# Tuning the density of SiGePbC (R3m) by pressure

The pressure is sought at which the density of SiGePbC (R3m) comes to 7.15 g/cm³, to within 0.07 g/cm³. Runs use SevenNet-l3i5 with SevenNet. Calculations are available only at 0, 4, 8 and 16 GPa.

A first calculation at 8 GPa yields 7.84 g/cm³.
The last result is too high. As pressure raises the density, the next candidate is 0 GPa, whose run gives 7.13 g/cm³.
The result lies within the tolerance, and the search stops here.
Interpolating between runs gives about 0.23 GPa for exactly 7.15 g/cm³.